Among 13 crystals of space group C222_1, one with a band gap of 4.358 eV (tolerance 0.300 eV) is wanted. Candidates are calculated singly with r2SCAN in VASP 6.6.1. Known values of formation energy from earlier calculations are collected here for all candidates.

```
candidate	formation energy (eV/atom)
Sc3TaO7	-3.592
SiO2	-3.050
Si2C	0.386
AlPO4	-2.920
SnSiO4	-2.239
Zn2CdTe3	-0.559
AlIn2B2Sb5	0.187
Na2MgSiO4	-2.710
Na2ZnSiO4	-2.373
TiVW2N2	-0.721
In3As2P	-0.383
K4ZnAs2	-0.579
K4ZnBi2	-0.487
```

In earlier results for crystals of space group C222_1, the band gap is mostly smaller where the formation energy is higher. The search relies on this within these crystals.

We start with In3As2P. Its band gap comes out as 0.388 eV. Too low. The next candidate, Na2MgSiO4, has a lower formation energy of −2.710 eV/atom and gives 4.457 eV. This is the crystal the search was looking for.